## K2NaInF6 (Fm-3m): pressure required for a given density

The pressure is sought at which the density of K2NaInF6 (Fm-3m) comes to 3.36 g/cm³, within 0.04 g/cm³. The density is calculated with PBEsol in the unnamed plane-wave code. The admissible settings are -2, -1, 0, 1.8, 4.2, 9, 30, 45 and 60 GPa, and no others.

First result, at 0 GPa, is 3.47 g/cm³. It is known that pressure raises the density. With the value too high, the search moves to -1 GPa, which gives 3.38 g/cm³. That meets the target of 3.36 g/cm³ within the tolerance, so no further run is needed.